The question is which of 10 crystals that contain oxygen has a minimum direct gap of 2.93 eV, within 0.08 eV. Candidates were calculated one after another with MS-PBEl using VASP.

The candidates are listed below together with their formation energy, as determined in earlier calculations.

| candidate | formation energy (eV/atom) |
|---|---|
| AgSnBO4 (I-4) | -1.3635 |
| TiSnO4 (I-4m2) | -2.2725 |
| YAgO2 (P6_3/mmc) | -2.2773 |
| LiYO2 (P6_3/mmc) | -2.8605 |
| TiSiO4 (I-4m2) | -2.7444 |
| MgZn4O5 (I-4m2) | -1.5775 |
| CaGaAsO (P6_3mc) | -1.6080 |
| Sr2CuAuO4 (C2/m) | -1.5425 |
| Sr2LiAuO4 (P4/mmm) | -1.8739 |
| CaInAsO (P6_3mc) | -1.4226 |

In the search, use was made of the tendency, seen in earlier results for crystals that contain oxygen, of a higher formation energy to go mostly with a smaller minimum direct gap.

1. The first candidate is Sr2CuAuO4, whose minimum direct gap was calculated as 1.49 eV.
2. A crystal with a lower formation energy was needed after this low value, and YAgO2, at -2.2773 eV/atom, was calculated, giving 3.12 eV.
3. A straight line through the last two results places the target at a formation energy of about -2.1916 eV/atom. Of the remaining candidates, TiSnO4 comes nearest (-2.2725 eV/atom), and it gave 3.05 eV.
4. As the value exceeded the target, Sr2LiAuO4, whose formation energy is higher at -1.8739 eV/atom, was calculated next and gave 1.70 eV.

The search for a crystal with a target of 2.93 eV ended without success. It was inferred from the results and from the guiding rule that the formation energy of such a crystal should lie between -2.2725 eV/atom and -1.8739 eV/atom. No untried candidate was available in this range, and the closest result recorded was TiSnO4's, at 3.05 eV.